## Picking one of the crystals of space group R3m by its density

We search 11 crystals of space group R3m for a density of 4.3 g/cm³. The tolerance is 0.2 g/cm³. Candidates are calculated one at a time with PET-OMAD-S in UPET.

The mean atomic mass is available for all candidates:

| candidate | mean atomic mass (u) |
|---|---|
| GaAuNCl | 79.0 |
| GeSn2C | 80.5 |
| Ga3In2As4P | 76.9 |
| HfFe2MoSb2 | 104.9 |
| Si13Ge | 31.3 |
| CsGeCl3 | 62.4 |
| Al5Ga2Sb2As5 | 63.7 |
| GeSnTeSe | 99.5 |
| GaIn3Bi2As2 | 122.7 |
| Zn4CdTe5 | 101.2 |
| NaNbO3 | 32.8 |

For crystals of space group R3m, mean atomic mass and density tend to rise together. A higher mean atomic mass mostly means a higher density. This trend steers the search.

We start with Si13Ge. The result is 2.6 g/cm³. Below the target, so we move to a higher mean atomic mass. CsGeCl3 (62.4 u) yields 3.5 g/cm³. The last result is too low. So the next candidate has a higher mean atomic mass: Ga3In2As4P, at 76.9 u. It gives 5.2 g/cm³. The linear estimate from the last two results is a mean atomic mass of about 69.2 u. Among the remaining candidates, Al5Ga2Sb2As5 is nearest, with 63.7 u. The result is 4.3 g/cm³. That crystal meets the target of 4.3 g/cm³. The search ends after four runs.